This page follows a search among 10 crystals of two elements for a Fermi velocity of 11.608 ×10⁵ m/s, within 0.300 ×10⁵ m/s. Each candidate gets its own WC+SOC calculation in FLEUR. The crystal structures used here are relaxed beforehand with r2SCAN.

Below, each candidate comes with its known mean atomic mass.

```
candidate   structure  mean atomic mass (u)
CuRh2          I4/mmm                    90
NbP           WC type                    62
InNi        CsCl type                    87
AuSn        NiAs type                   158
WP            WC type                   107
CuPt2          I4/mmm                   151
InAu3      Cu3Au type                   176
CdO         rock salt                    64
TaAl             Cmmm                   104
AlMo             Cmmm                    61
```

We choose candidates using a trend from earlier results for crystals of two elements: where the mean atomic mass is higher, the Fermi velocity is mostly higher.

We start with AlMo, which gives 6.489 ×10⁵ m/s.

This is too low, so we move to a crystal with a higher mean atomic mass: WP, with 107 u. It gives 6.462 ×10⁵ m/s.

Contrary to the rule of thumb, the value for WP lies further off, so the mean atomic mass is not the whole story. Since the value is too low, we try InAu3, which has a higher mean atomic mass (176 u). It gives 11.437 ×10⁵ m/s.

So this crystal is the one we look for, found after three runs.